# Searching crystals that contain aluminium for a target longitudinal speed of sound

Question: which of 11 crystals that contain aluminium reaches a longitudinal speed of sound of 8.18 km/s, within 0.20 km/s? I answer it one calculation at a time, with r2SCAN+D3(BJ) in the unnamed code. The mean atomic mass of each candidate is already known:

```
candidate   structure  mean atomic mass (u)
Al4AsP3            Cm                 34.47
GaAlN2           R-3m                 31.18
Al2Ga3InN6       C2/m                 38.50
YSc2AlN4       I4/mmm                 32.73
Ba2TaAlO6       Fm-3m                 57.86
Al2AsP            R3m                 39.96
La2AlGaO6        C2/m                 47.05
Sc2AlN3          Immm                 26.49
Al3Ga2InN6       P31m                 34.94
AlInSbAs         P3m1                 84.62
AlN          wurtzite                 20.49
```

Previous results for crystals that contain aluminium link mean atomic mass and longitudinal speed of sound. Those with a higher mean atomic mass mostly have a lower longitudinal speed of sound, and I choose on that basis.

1. Starting with Sc2AlN3: 10.34 km/s.
2. That is above the target. Next is La2AlGaO6, with a higher mean atomic mass of 47.05 u. Result: 6.33 km/s.
3. Linear estimate: the target lies near a mean atomic mass of 37.56 u. The closest remaining candidate is Al2Ga3InN6 (38.50 u), which gives 8.14 km/s.

This is the crystal I was looking for.